Here the task is to find the biaxial strain in the (100) plane that brings the maximum atomic spin moment of Mn2HgSn (Pmmm) to 3.525 μB, with a tolerance of 0.007 μB. The runs are done with PBE in the unnamed plane-wave code. I can only run the calculation at 0, +1.5, +3 and +4.5 %, so I will restrict the search to these settings.

To start, I take 0 % and get 3.513 μB. Since the first run sat at the edge of the range and fell short, I can only move in one direction. I take +1.5 % and obtain 3.546 μB. I end the search without a match. Settings 0 % and +1.5 % bracket 3.525 μB, yet both miss it by more than the tolerance. I report 0 %, the closer one, with 3.513 μB, and note that linear interpolation puts the target near +0.5 %.